Using PBE+D3(BJ) in VASP 6.6.1, candidates from 9 crystals of space group P4mm are calculated in turn to find a mean nearest-neighbour distance of 2.443 Å, within 0.020 Å. The table gives the mean atomic mass of each candidate, known in advance.

```
candidate   mean atomic mass (u)
MgGeO3                      29.0
AuSbBr2F2                   86.1
LiNbSb2O6                   43.9
CuSbI2F2                    79.5
AuSbO2                      87.7
ZnPb3O4                     93.9
Fe3Te2Se                    83.6
KYTaInO6                    52.0
CdCu2Sn3O6                  57.6
```

Among crystals of space group P4mm, a higher mean atomic mass has mostly gone with a larger mean nearest-neighbour distance in earlier results, so that guides which candidate to try.

Starting with AuSbBr2F2: 2.512 Å. That is too high, so the next candidate should have a lower mean atomic mass: Fe3Te2Se, with 83.6 u, which gives 2.471 Å. Since the value is too high, CuSbI2F2 is tried next for its lower mean atomic mass of 79.5 u. It gives 2.431 Å. This is the crystal sought, and the search ends.